This search looks for the pressure that brings the bulk modulus of Ru (hcp) to 358.48 GPa, to within 1.00 GPa, using PBEsol calculations in VASP. Only the settings 0, 1.5, 3 and 4.5 GPa are supported for runs.

Starting at 0 GPa, the run returns 350.94 GPa. Only settings on one side of the first run remain, since that run sat at the end of the range and fell below the target. Running 1.5 GPa gives 358.18 GPa. This is within the tolerance of the target, and the search ends after two runs.